# Setting the in-plane stress of Te (P3_121) by biaxial strain in the (10-10) plane

Target: an in-plane stress of −0.367 GPa for Te (P3_121), tolerance 0.070 GPa. Variable: biaxial strain in the (10-10) plane. Calculations: PBE in VASP 6.6.1. The set of permitted settings is -1.5, -0.75, +0.75 and +1.5 %. Runs outside this set are not possible.

The search starts at −1.5 %, which gives −0.690 GPa. Status: too low. Because more stretching needs more tensile stress, the search moves to −0.75 %, which yields −0.338 GPa.

This is within tolerance of the target, and the search ends. By interpolation between the runs, exactly −0.367 GPa corresponds to about −0.812 %.